Finding a crystal with a given density among crystals of space group P6_3/mmc

The question is which of 12 crystals of space group P6_3/mmc has a density of 7.5 g/cm³, within 0.4 g/cm³. It is answered by calculating the density of the candidates one by one, with r2SCAN in VASP 6.6.1. The mean atomic mass of each candidate is already known and is listed in the following table.

| candidate | mean atomic mass (u) |
|---|---|
| Co3Si | 51 |
| CsScCl3 | 57 |
| KF | 29 |
| Rh | 103 |
| SiGe | 50 |
| NaF | 21 |
| Y2Sn | 99 |
| KI | 83 |
| Tl | 204 |
| LiF | 13 |
| Zn | 65 |
| RbBr | 83 |

In earlier results for crystals of space group P6_3/mmc, crystals with a higher mean atomic mass mostly showed a higher density. Candidates are therefore picked with this trend in mind. The calculation is first made for Rh, giving 12.4 g/cm³. A lower mean atomic mass should bring the value down, so KF is chosen, with 29 u. Its result is 2.1 g/cm³. If a straight line is drawn through the last two results, the target is expected at a mean atomic mass of about 68 u. The closest candidate left is Zn (65 u), for which 7.5 g/cm³ is obtained. This result lies within the tolerance, and the search among the crystals is stopped here after three runs.